I want to find the biaxial strain in the (100) plane at which Ge3Sn (P-4m2) has an in-plane stress of 1.562 GPa, to within 0.200 GPa. The runs use GFN1-xTB in tblite. The setup allows runs at -2, -1, +1 and +2 %, with no settings in between or beyond these.

At +1 % the result is 1.046 GPa.

The value so far is too low. Since more stretching needs more tensile stress, the next run moves to +2 %, which gives 2.095 GPa. The search ends without a match. The target of 1.562 GPa lies between the results of +1 % and +2 %, which are neighbours among the available settings, yet both fall outside the tolerance. +1 % comes closest, at 1.046 GPa. Interpolating linearly between the two gives about +1.5 % for the target.